We seek the pressure that brings the mean nearest-neighbour distance of GaInSb2 (R3m) to 2.660 Å. The tolerance is 0.003 Å. Calculations use PBEsol in the unnamed code. Calculations are available only at 0, 1, 2 and 4 GPa.

A first run at 0 GPa yields 2.693 Å. The current result is too high. It is known that pressure usually brings the atoms closer together. The search therefore moves to 2 GPa, which gives 2.659 Å.

This value is close enough to 2.660 Å. The search is complete after two runs. Interpolated, the setting for exactly 2.660 Å is about 1.94 GPa.